### Search over pressure for a target volume per atom of MnNi (Amm2)

Goal: the pressure at which the volume per atom of MnNi (Amm2) reaches 10.4 Å³, within 0.1 Å³. Calculations use PBEsol in VASP 6.6.1. Calculations can be done for 0, 5, 10 and 15 GPa and for no other settings.

Starting point: 0 GPa. Result: 10.7 Å³. The value so far is too high. It is known that pressure lowers the volume per atom. So the next setting is 10 GPa. It gives 10.2 Å³.

Drawing a straight line through the two latest runs points to about 6.0 GPa. So the next run is at 5 GPa, which gives 10.4 Å³. The target was 10.4 Å³. This result is within the tolerance. No further runs are needed.